The question is which of 8 crystals that contain arsenic has an effective electron mass of 0.08 mₑ, within 0.01 mₑ. The effective electron mass is calculated for one candidate at a time, with LDA in CP2K.

The following table lists the band gap of the candidates. Each value is taken from earlier calculations.

| candidate | band gap (eV) |
|---|---|
| Al3Sb2As (P3m1) | 0.5 |
| Ca3AsI3 (Pm-3m) | 1.1 |
| Al4As3P (Amm2) | 1.3 |
| Al3Ga2In3As8 (Pm) | 0.6 |
| ScAl2Ga3As6 (P31m) | 0.8 |
| MgGeAsP (I2_12_12_1) | 1.2 |
| Al3GaSb2As2 (Pm) | 0.4 |
| Rb2Ca2SbAs (P4mm) | 1.5 |

Earlier results for crystals that contain arsenic show a pattern. Those with a larger band gap mostly have a larger effective electron mass. This guides our choice among them.

The first candidate is Al3Sb2As. Its effective electron mass comes out at 0.11 mₑ.

This result is too high. A crystal with a smaller band gap is tried next. That is Al3GaSb2As2, with a band gap of 0.4 eV. It gives 0.08 mₑ.

The result lies within the tolerance. So this is the crystal sought.